Runs with PET-OMat-S in UPET 0.3.1 are used to find the strain along [100] under uniaxial stress at which Ti3WSi4 (Pm) has a transverse strain of -0.278 %, to within 0.030 %. Calculations are available only at the following settings: -1, -0.5, +0.5 and +1 %.

A first calculation at +0.5 % gives -0.133 %. It is known that a crystal that is stretched in one direction usually shrinks across it. With the current value too high, the next run therefore uses +1 % and returns -0.257 %. As this falls within the tolerance, the search is complete.